Finding the pressure that gives LiTaO3 (R-3c) the volume per atom we want

Which pressure gives LiTaO3 (R-3c) a volume per atom of 10.38 Å³, to within 0.05 Å³? We find out by calculating with PBE in the unnamed code. The runs are limited to 0, 4, 8, 12 and 16 GPa, and nothing in between.

At 0 GPa, our first calculation gives 10.88 Å³. Right now we are too high. Here the physics helps: pressure lowers the volume per atom. That points us to 4 GPa, which gives 10.61 Å³.

We take a linear estimate through the last two runs: about 7.4 GPa. The nearest available setting, 8 GPa, gives 10.38 Å³. Close enough: the result sits within the tolerance, so the search ends here.